**Selection from crystals of space group P-4m2 that contain molybdenum by elastic constant C13**

Using PET-OMat-S in UPET, we calculate the elastic constant C13 of 8 crystals of space group P-4m2 that contain molybdenum in sequence until one reaches 161.28 GPa within 6.00 GPa.

Previous calculations provide the following values of mean nearest-neighbour distance for the candidates:

```
candidate,mean nearest-neighbour distance (Å)
Li12ReMoN8,1.976
KLiMoN2,2.160
KCuMoN2,2.208
NbPt2Mo5,2.586
TiV3Mo8,2.731
Li12WMoN8,1.976
Hf3TiMo8,2.801
Pt2WMo5,2.570
```

For crystals of space group P-4m2 that contain molybdenum, a higher elastic constant C13 has mostly been found together with a larger mean nearest-neighbour distance, and the selection relies on this.

1. Starting with KCuMoN2, we obtain an elastic constant C13 of 19.70 GPa.
2. The value is too low. Next comes Hf3TiMo8, with a larger mean nearest-neighbour distance of 2.801 Å, giving 164.11 GPa.

This crystal meets the target of 161.28 GPa within the tolerance, so the search stops here.